This section seeks the biaxial strain in the (10-10) plane for which Zn4CdS5 (R3m) attains a volume per atom of 21.05 Å³, allowing a deviation of 0.06 Å³. The volume per atom is calculated with MACE-MPA-0 using MACE. Runs were possible at -2.4, -1.2, 0, +1.2 and +2.4 % only, and the discussion below is confined to these settings.

A first run is made at 0 %, yielding 21.33 Å³.

At -2.4 %, the calculation gives 20.77 Å³. This setting was selected because the preceding value was too high and because stretching a crystal usually gives it more volume.

Drawing a straight line through the two most recent results, the target would be met at approximately -1.2 %. The calculation is therefore made at -1.2 %, the nearest available setting, and gives 21.05 Å³.

The deviation from the target is within the tolerance. The search is accordingly complete after three runs.